### Finding the pressure that gives K5LiSe3 (P-62m) the band gap we want

At what pressure does the band gap of K5LiSe3 (P-62m) reach 2.43 eV, to within 0.01 eV? In this example we answer that question with r2SCANh calculations in VASP 6.6.1. The crystal structures used here had already been relaxed with PBE, which is a different method. We are limited to a fixed set of settings here, namely 0, 1, 2 and 3 GPa, so no other values can be chosen.

At 0 GPa, the first run comes out at 2.33 eV. Our first run sat at one end of the range of settings, and the value it gave was too low. The only way forward is towards the other end, so we try 2 GPa next and obtain 2.43 eV. This lies within the tolerance, so the search is finished after two runs.